To find the share of Si replaced by Ge giving Si (diamond) a shear modulus of 47.5 GPa (tolerance 0.7 GPa), a series of PBEsol calculations was run in GPAW. Permitted settings for the runs: 0, 25, 62.5, 75 and 100 %.

Run 1 at 25 % gives 58.4 GPa. The result exceeds the target. A second run at 0 %, needed to establish the direction, yields 61.2 GPa. Direction incorrect. The next run at 62.5 %, on the other side, gives 54.2 GPa. The result moved toward the target without reaching it, so the setting is taken further to 75 %, giving 52.4 GPa. The change was in the right direction but too small. A run further on, at 100 %, yields 47.3 GPa. This meets the target of 47.5 GPa within the tolerance, and the search stops here. For exactly 47.5 GPa, interpolation between the runs gives a setting of about 99.0 %.